The question: which of 11 crystals that contain oxygen has a mean nearest-neighbour distance of 1.849 Å, within 0.010 Å? The mean nearest-neighbour distance is calculated with rigid-ion Morse in LAMMPS 22 Jul 2025, for one candidate at a time.

The mean atomic mass is already known for every candidate. It is listed below.

```
candidate        mean atomic mass (u)
CaTiAl2O6 (R32)                 23.79
GeO2 (Pbcn)                     34.88
SnO2 (rutile)                   50.24
Ca2TiSnO6 (R3)                  34.27
SnSiO4 (Cmmm)                   35.13
ZrO2 (Pca2_1)                   41.07
SiO2 (I-4m2)                    20.03
LiAlO2 (P3m1)                   16.48
Mg2Zn5O7 (Cm)                   34.82
MnSnO3 (R32)                    44.33
MgGeO3 (R32)                    28.99
```

Among crystals that contain oxygen, a higher mean atomic mass mostly goes with a larger mean nearest-neighbour distance. We use this to choose the next candidate.

1. The first candidate is SnO2. Its mean nearest-neighbour distance comes out at 2.039 Å.
2. The result is above the target. We move to SnSiO4, with a lower mean atomic mass of 35.13 u. Its result is 1.842 Å.

So this crystal is the one sought. We stop here.